**Tuning CsHgF3 (cubic perovskite) to a chosen mean nearest-neighbour distance by varying the biaxial strain in the (001) plane**

The question here is at which biaxial strain in the (001) plane the mean nearest-neighbour distance of CsHgF3 (cubic perovskite) reaches 2.5323 Å, within 0.0009 Å. We answer it with PBE calculations in ABINIT 10.8.3. Runs can be done at -1, 0, +1 and +2 %, but not at any setting in between or beyond.

A first calculation at 0 % yields 2.5299 Å. The current result is too low. Given that stretching a crystal usually moves its atoms apart, the setting +2 % is the sensible next step, and it yields 2.5355 Å. Drawing a straight line through the last two points puts the target near +0.9 %, so we run at +1 %, the closest setting available, and get 2.5322 Å. That is close enough to the target of 2.5323 Å, so the search ends after three runs.

The table below lists every run described above, in the order in which they were made.

```
strain (%)  mean nearest-neighbour distance (Å)
0                                        2.5299
2                                        2.5355
1                                        2.5322
```